The objective was an elastic constant C11 of 236.01 GPa, within 10.00 GPa, from one of 12 crystals of space group P4/mmm. Candidates were calculated one after another in the unnamed plane-wave code with PBEsol.

The table below records the volume per atom of each candidate, as obtained in earlier calculations.

| candidate | volume per atom (Å³) |
|---|---|
| ZrZn4Sb2As2 | 21.77 |
| Ti4Al3CoCu8 | 13.11 |
| Ta4WMo5 | 16.16 |
| TiNb2Al | 16.64 |
| HfZn2Ga | 15.72 |
| Mn6AlNiC2 | 10.54 |
| TiGa | 15.11 |
| NiIr3 | 13.18 |
| ZrCrN2 | 10.53 |
| Ta2Al5Ag | 16.13 |
| TiRu2Mo | 14.25 |
| PtPbTeSe | 23.94 |

Previous results for crystals of space group P4/mmm had shown that a larger volume per atom was mostly accompanied by a lower elastic constant C11, and the next pick was based on this.

The search started with ZrZn4Sb2As2, which gave 114.14 GPa. Too low. The next candidate, TiNb2Al, had a smaller volume per atom (16.64 Å³) and gave 174.07 GPa. A straight-line estimate through the two latest results pointed to a volume per atom near 11.34 Å³. Among the candidates left, Mn6AlNiC2 (10.54 Å³) was closest. Its result was 451.14 GPa. Drawing a straight line through the last two points gave a volume per atom of about 15.28 Å³. TiGa, with 15.11 Å³, was nearest among those left and yielded 214.10 GPa. A straight line through the last two results put the target at a volume per atom of about 14.69 Å³. Of the remaining candidates, TiRu2Mo came nearest (14.25 Å³) and gave 443.40 GPa. Result: no crystal found. The rule used for the search, together with the results obtained, indicated a volume per atom between 14.25 Å³ and 15.11 Å³. None of the candidates not yet tried lay within those limits. The closest was TiGa, at 214.10 GPa. In total, five runs were made.